Find the strain along a shortest lattice vector under uniaxial stress that brings the minimum direct gap of Bi2Sb2Te5Se (single layer) to 0.901 eV within 0.008 eV. Calculations use PBEsol in GPAW 26.7.0. We may carry out runs at 0, +0.75, +1.5 and +3 % and at no intermediate or additional settings.

The first run, at 0 %, gives 0.962 eV. The first run, at the outermost setting, gave a value that is too high. With that, the search can only move in one direction. Next comes +0.75 %, with a result of 0.926 eV. Linearly, the target would lie at about +1.27 %. The closest setting available is +1.5 %. It gives 0.888 eV. No setting meets the tolerance. The neighbouring settings +0.75 % and +1.5 % give results either side of the target of 0.901 eV, but neither lies close enough. The nearer is +1.5 %, with 0.888 eV, and a straight line between the two results reaches 0.901 eV at about +1.24 %.